We are given 11 crystals that contain tin and wish to find one whose formation energy lies within 0.100 eV/atom of -1.573 eV/atom. The formation energy is computed for a single candidate at a time, with MACE-MPA-0 in MACE. The table below gives the mean nearest-neighbour distance of each candidate, taken from earlier calculations.

```
candidate	mean nearest-neighbour distance (Å)
Fe3W3Sn2 (P-6m2)	2.6020
Zr2SnPb3O9 (Pm)	2.1212
VSn2 (P6_422)	2.8962
PdSnSe (P2_13)	2.6401
HfGe2SnO8 (Cm)	1.9404
Sn5Se2S3 (Imm2)	2.7051
Ag3Au3Sn2 (P-6m2)	2.9854
ZnSnO2 (R-3m)	2.2946
GeSnO4 (Pmn2_1)	1.9631
ZnAu2SnSe4 (I-42m)	2.5577
Mg2SiSnO6 (Cc)	1.8396
```

Previous results for crystals that contain tin suggest that a larger mean nearest-neighbour distance generally accompanies a higher formation energy. The choice of candidate is guided by this.

We begin with ZnAu2SnSe4, and its formation energy is found to be -0.251 eV/atom. That is too high, so we turn to a crystal with a smaller mean nearest-neighbour distance: Zr2SnPb3O9, whose mean nearest-neighbour distance is 2.1212 Å. It gives -2.235 eV/atom. The straight line through the last pair of results reaches the target at a mean nearest-neighbour distance of about 2.2668 Å. We therefore take ZnSnO2, whose mean nearest-neighbour distance is 2.2946 Å, and find -1.091 eV/atom. After three runs, the position is as follows. The search rule and the values already obtained place the wanted mean nearest-neighbour distance between 2.1212 Å and 2.2946 Å, yet no remaining candidate lies within those limits. The nearest we came was ZnSnO2, with -1.091 eV/atom.